# Selecting from crystals of four elements by band gap

We search 9 crystals of four elements for a band gap of 0.52 eV within 0.06 eV, calculating each candidate separately with r2SCAN+D3(BJ) in the unnamed plane-wave code. We take the crystal structures from relaxations carried out with PBEsol. The table below lists the mean atomic mass of each candidate, which is already known.

| candidate | structure | mean atomic mass (u) |
|---|---|---|
| PdPtSiGe | Pm | 101 |
| YScAl2O6 | P2_1/c | 28 |
| ScInCu2O4 | C2/m | 44 |
| AlIn2Sb2As | Imm2 | 96 |
| Al4Ga4Sb3As5 | Pm | 70 |
| AlIn4As3P2 | I-4m2 | 77 |
| Zn7HgTe2Se6 | Amm2 | 87 |
| SrCaRu2O6 | I-42m | 43 |
| Sc3Al2InN6 | Cm | 32 |

Earlier results for crystals of four elements show that those with a higher mean atomic mass mostly have a smaller band gap. This guides the choice among the candidates.

YScAl2O6 comes first and gives a band gap of 4.02 eV.

Too high, so we choose PdPtSiGe, whose mean atomic mass is higher at 101 u. Its result is 0.00 eV.

From a straight line through the last two points, the target lies at a mean atomic mass near 92 u. The nearest remaining crystal, AlIn2Sb2As at 96 u, returns 0.51 eV.

This crystal meets the target, and the search ends.